Task: find the biaxial strain in the (0001) plane at which the in-plane stress of AlGa2As2P (P3m1) reached 0.8 GPa, within 0.1 GPa. Calculations were run with GFN1-xTB in tblite. Only the settings -1, -0.5, +0.5 and +1 % were available for runs.

Started at +1 %. Result: 1.2 GPa. So far the result was too high. It is known that more stretching needs more tensile stress. On that basis -0.5 % was chosen next. It gave -0.6 GPa.

The last two results, joined by a straight line, put the target near +0.67 %. The next run was at +0.5 %, the closest available, and gave 0.6 GPa. Between the neighbouring settings +0.5 % and +1 % the result crossed the target, 0.8 GPa, but neither run landed within the tolerance. Best result: +0.5 %, giving 0.6 GPa. A straight-line estimate placed the target near +0.67 %.